The aim is a crystal among 11 crystals of space group Imm2 whose transverse speed of sound is 3.751 km/s, within 0.090 km/s. The transverse speed of sound is obtained with PET-OMAD-S in UPET 0.3.1 for one candidate after another.

The following values of mean nearest-neighbour distance come from earlier calculations on the candidates.

```
candidate   mean nearest-neighbour distance (Å)
Cd5TeSe2S2                                2.584
Ga2InAs2P                                 2.418
Al2BAs2P                                  2.185
CsRbGeI5Br                                2.963
Zr4HfCN4                                  2.260
LiIn2BiSeS                                2.574
AlGaInAs3                                 2.492
Si4Ge4SnC                                 2.299
HfMoAs2                                   2.584
ZrHf2CN2                                  2.255
AlGaInP3                                  2.398
```

Among crystals of space group Imm2, a larger mean nearest-neighbour distance has mostly gone with a lower transverse speed of sound in earlier results. The search uses this to pick the next candidate.

AlGaInP3 comes first and gives a transverse speed of sound of 3.073 km/s. The target lies above this value, so ZrHf2CN2, at a smaller mean nearest-neighbour distance of 2.255 Å, is calculated next: 3.712 km/s. This crystal meets the target of 3.751 km/s, so the search stops here.